At what pressure does the lattice parameter a of AlBiO3 (R3c) come to 5.41 Å, within a tolerance of 0.01 Å? This is settled by calculations at the PBE level in CP2K 2026.2. Calculations are, however, available only at 0, 2.5, 5 and 10 GPa, so the answer must be drawn from these settings alone.

The first run, at 0 GPa, gives 5.44 Å.

Because pressure usually shortens the lattice parameters, a value that is too high indicates which side of the range to explore. The next run, at 2.5 GPa, yields 5.41 Å.

The result lies within the tolerance, so no further runs are needed.